## A target effective electron mass among crystals of 5 elements

Task: pick out, from 10 crystals of 5 elements, one with an effective electron mass of 0.08 mₑ (within 0.02 mₑ). The effective electron mass comes from PBEsol runs in CP2K 2026.2, one crystal per run. Each candidate's band gap is already known from earlier work. Here they are.

```
candidate       structure  band gap (eV)
BaSrZrSnO6           Pmmm          3.015
Ag10P2S8I3Cl           Cm          0.912
ZrHfGeSnO8             Pm          1.673
MgZnGeSnO6             R3          1.883
BaSrHfTiO6       P4_2/mmc          2.342
BaSrZrTiO6           Pmm2          2.292
MgAl2Ga2CdO8         Imm2          2.593
Zn3CdTe2SeS          Amm2          0.625
Cs2AsPH4O8             Pm          4.088
SrCa3Hf2Sn2O12        P-4          4.121
```

In crystals of 5 elements, band gap and effective electron mass mostly move together. Those with a larger band gap tend to have a larger effective electron mass. We choose with this in mind.

Cs2AsPH4O8 comes first. Its effective electron mass is 0.68 mₑ. That is too high. So we pick a crystal with a smaller band gap: Zn3CdTe2SeS, whose band gap is 0.625 eV. It gives 0.08 mₑ. This is the crystal we were looking for.